We look for a crystal among 12 crystals of space group I2_12_12_1 with a Young's modulus of 274.1 GPa. A deviation of up to 6.0 GPa is accepted. Each candidate is calculated separately with UPET 0.3.1 at the PET-OMat-S level. Earlier calculations give the mean nearest-neighbour distance of each candidate. The table below lists them.

| candidate | mean nearest-neighbour distance (Å) |
|---|---|
| MgSnBiP | 2.662 |
| ZnSiSbAs | 2.494 |
| SiC | 1.809 |
| AlGaAsP | 2.417 |
| MgSnAsP | 2.581 |
| GaBP2 | 2.102 |
| Al3AgAsPTe2 | 2.531 |
| MgSiAsP | 2.375 |
| InAgAsCl | 2.587 |
| AlGaBiAs | 2.576 |
| GaBSbP | 2.201 |
| ZnSnTeC | 2.307 |

Among crystals of space group I2_12_12_1, a larger mean nearest-neighbour distance mostly goes with a lower Young's modulus. This comes from earlier results. It helps us pick the next candidate.

First up is MgSnBiP, with a Young's modulus of 44.1 GPa. Since the value is too low, we look for a smaller mean nearest-neighbour distance. GaBP2 has 2.102 Å. It gives 190.9 GPa. This is too low. So we pick a crystal with a smaller mean nearest-neighbour distance: SiC, at 1.809 Å. It gives 274.7 GPa. This is the crystal the search was after. It took three runs to find it.